# Matching a required maximum zone-centre phonon frequency without LO shift within crystals that contain silicon

Candidates: 11 crystals that contain silicon. The maximum zone-centre phonon frequency without LO shift of each is calculated in turn with PBE in CP2K until one reaches 444.7 cm⁻¹ within 30.0 cm⁻¹.

Candidate mean nearest-neighbour distances from earlier calculations are tabulated below.

```json
[
  {"candidate": "CoPt2Si6 (I4/mmm)", "mean nearest-neighbour distance (Å)": 2.4173},
  {"candidate": "Pt2SiGe (Pmn2_1)", "mean nearest-neighbour distance (Å)": 2.4839},
  {"candidate": "HgSiAsN (P3m1)", "mean nearest-neighbour distance (Å)": 2.0410},
  {"candidate": "PdPtSi (I-4m2)", "mean nearest-neighbour distance (Å)": 2.4854},
  {"candidate": "TiSi (Cmmm)", "mean nearest-neighbour distance (Å)": 2.6409},
  {"candidate": "OsSi (P2_13)", "mean nearest-neighbour distance (Å)": 2.3800},
  {"candidate": "Pt2Si3 (P6_3/mmc)", "mean nearest-neighbour distance (Å)": 2.4773},
  {"candidate": "SnSiO4 (F-43m)", "mean nearest-neighbour distance (Å)": 1.6720},
  {"candidate": "TiSiO4 (P6_3mc)", "mean nearest-neighbour distance (Å)": 1.6624},
  {"candidate": "HfTaSi (Pnma)", "mean nearest-neighbour distance (Å)": 2.6503},
  {"candidate": "Pd2SiGe (Pmn2_1)", "mean nearest-neighbour distance (Å)": 2.5019}
]
```

Guide for crystals that contain silicon: a larger mean nearest-neighbour distance mostly means a lower maximum zone-centre phonon frequency without LO shift, according to earlier results. The first candidate is Pt2SiGe, with a maximum zone-centre phonon frequency without LO shift of 379.6 cm⁻¹. Since the value falls short of the target, CoPt2Si6 is chosen next for its smaller mean nearest-neighbour distance of 2.4173 Å. Result: 402.5 cm⁻¹. By a linear estimate from the last two results, the target lies at a mean nearest-neighbour distance near 2.2946 Å. OsSi, at 2.3800 Å, is the closest remaining candidate and gives 475.7 cm⁻¹. After three runs, the search ends with no crystal found. On the evidence and the guiding rule, the required mean nearest-neighbour distance lies between 2.3800 Å and 2.4173 Å, and no remaining candidate has a mean nearest-neighbour distance in that range. The nearest value obtained was that of OsSi, 475.7 cm⁻¹.